You wanted to know what number of layers brings the minimum direct gap of LiBiBr2Cl2 (Cmmm) to 3.052 eV, give or take 0.020 eV. I ran PBEsol+D3(BJ) calculations in SIESTA 5.4.2 to find out. We can run at 1, 2, 3 and 5 layers, but not at anything in between or beyond those.

Starting at 3 layers, I obtained 2.901 eV.
Since the result is below the target and one run says nothing about the direction, I ran a second calculation at 2 layers, which came to 3.053 eV.
That falls within the tolerance, so no further runs were needed.